**Tuning the mean nearest-neighbour distance of Si4GeSnN8 (Pm) by varying the biaxial strain in the (001) plane**

Runs with GFN1-xTB in tblite 0.8.0 were used to locate the biaxial strain in the (001) plane at which the mean nearest-neighbour distance of Si4GeSnN8 (Pm) equals 1.7790 Å to within 0.0005 Å. We can run the calculations at 0, +0.8, +1.6 and +2.4 % and at no other setting.

A first calculation at +0.8 % returns 1.7725 Å. So far the value is too low. The next setting follows from the fact that stretching a crystal usually moves its atoms apart, which points to +2.4 %. Its result is 1.7792 Å. With this result inside the tolerance, the search is complete after two runs. Interpolated, the exact target of 1.7790 Å corresponds to about +2.352 %.